**Tuning the lattice parameter c of GeSnO4 (Cmmm) by varying the pressure**

Runs with SevenNet-l3i5 in SevenNet 0.13.0 were used to locate the pressure at which the lattice parameter c of GeSnO4 (Cmmm) equals 3.063 Å to within 0.001 Å. Only 0, 2.5, 5 and 7.5 GPa are available as settings for the runs.

Starting at 0 GPa, the result is 3.083 Å. So far the value is too high. The next setting follows from the fact that pressure usually shortens the lattice parameters, which points to 2.5 GPa. Its result is 3.076 Å.

The straight line through the two most recent points crosses the target at about 7.1 GPa. Running at 7.5 GPa, the nearest option, gives 3.063 Å. The value is acceptably close to 3.063 Å, so no further runs are needed.

Below is each run in turn, in the same order as in the text above.

| pressure (GPa) | c (Å) |
|---|---|
| 0 | 3.083 |
| 2.5 | 3.076 |
| 7.5 | 3.063 |